The question here is at which strain along [1-100] under uniaxial stress the volume per atom of Ti2Si3C5 (R3m) reaches 11.39 Å³, to within 0.01 Å³. We answer it with r2SCAN calculations in VASP 6.6.1. The calculations can only be run at the following settings: -0.8, 0, +0.8 and +1.6 %.

A first run at 0 % returns 11.43 Å³. The result so far is too high. Since stretching a crystal usually gives it more volume, the next setting should lie on the side that corrects this, so we ran -0.8 %, which gave 11.37 Å³. No available setting gives a result within the tolerance. The neighbouring settings -0.8 % and 0 % bracket the target of 11.39 Å³, yet both miss it. Of the two, -0.8 % comes closest, at 11.37 Å³. Interpolating linearly between them, we would expect the target near -0.53 %.